Here the biaxial strain in the (010) plane is varied until the calculated volume per atom of Li5BrCl4 (Immm) lies within 0.04 Å³ of 17.22 Å³. All runs use PBEsol in VASP. The available settings are -1.2, 0, +1.2 and +2.4 %, and runs at any other setting are not possible.

The initial run is made at 0 % and returns 16.95 Å³. The value obtained so far is too low. Because stretching a crystal usually gives it more volume, the search moves to +2.4 %, which gives 17.50 Å³.

Following a straight line through the previous two runs, the target should lie near +1.2 %. The nearest setting that can be used is +1.2 %, and it yields 17.22 Å³. The result is within the tolerance, so the workflow accepts it and stops the search.